This entry records a search among 11 crystals that contain hafnium for one with a density of 6.95 g/cm³, to within 0.20 g/cm³. Candidates are calculated one after another using PBEsol in VASP.

The candidates and their known values of the mean atomic mass are listed below.

```
candidate      structure  mean atomic mass (u)
BaHfO2               R3m                    87
Li2HfNiS4           P2/m                    47
Hf3Nb3CN5           P2/m                    75
Hf2VMn4W            R-3m                   101
SrHfO3              Cmcm                    63
Zr2HfW3N6             P3                    83
ZrHf5N6           P4/mmm                    89
HfCuPbO4            I4mm                    73
Hf2Nb2CrN5           R3m                    66
Hf2Co       antifluorite                   139
Hf2NbVN4             P-1                    70
```

In earlier work on crystals that contain hafnium, crystals with a higher mean atomic mass have mostly shown a higher density. The next candidate is chosen with this in mind. For HfCuPbO4, the first candidate, the calculation gave 9.33 g/cm³. The value lies above the target. The next calculation was for Li2HfNiS4, which has a lower mean atomic mass (47 u), and the result was 4.81 g/cm³. Drawing a straight line through the previous two results pointed to a mean atomic mass of about 59 u. Among those left, SrHfO3 (63 u) was closest. Its result was 7.76 g/cm³. After three runs, no crystal meeting the condition has been found. The results and the search rule together place the mean atomic mass of the wanted crystal between 47 u and 63 u, a range that no remaining candidate occupies. Nearest to the target of 6.95 g/cm³ was SrHfO3, with 7.76 g/cm³.